Which of these 12 cadmium vacancies has a defect formation energy of 1.89 eV, to within 0.08 eV? To find out, we calculate the defect formation energy for one candidate at a time, using MACE-MPA-0 in MACE. Earlier calculations give us the outward shift of the neighbours of every candidate. These values are collected in the following table.

```
candidate   crystal structure                                                               defect  mean outward shift of neighbours (Å)
Lu2CdS4                spinel                                         Cd vacancy, cell of 27 atoms                                 0.037
Zn3CdS4                  P3m1                                         Cd vacancy, cell of 31 atoms                                -0.207
CdTe                 wurtzite                                         Cd vacancy, cell of 35 atoms                                -0.170
Cd2SeS                   P3m1                           Cd vacancy (next to 4 S), cell of 31 atoms                                -0.087
Cd5Se2S3                  R3m                           Cd vacancy (site 5 of 5), cell of 29 atoms                                -0.113
Al2CdSe4               spinel                                         Cd vacancy, cell of 27 atoms                                -0.100
Cd4Hg2Te5S               P3m1                           Cd vacancy (site 4 of 4), cell of 35 atoms                                -0.163
Zn2CdO3                P6_3mc                                         Cd vacancy, cell of 35 atoms                                 0.094
Cd3Te2Se               P6_3mc                          Cd vacancy (next to 4 Te), cell of 35 atoms                                -0.245
CdS                     I-4m2  Cd vacancy, +2% biaxial strain in the (001) plane, cell of 31 atoms                                -0.145
ZnCd5Se5S                P3m1                           Cd vacancy (site 3 of 5), cell of 35 atoms                                -0.216
MgCdSn2O6                  R3                                         Cd vacancy, cell of 39 atoms                                 0.056
```

Earlier results for cadmium vacancies show that those with a larger outward shift of the neighbours mostly have a higher defect formation energy as well. We can use this to guide our choice among the candidates.

Our first choice is the Cd vacancy in CdTe, and the calculation gives 1.42 eV. Too low, so next comes the Cd vacancy in Al2CdSe4 with a larger outward shift of the neighbours of -0.100 Å, giving 1.86 eV. That is within the tolerance, which means we have found the crystal we wanted.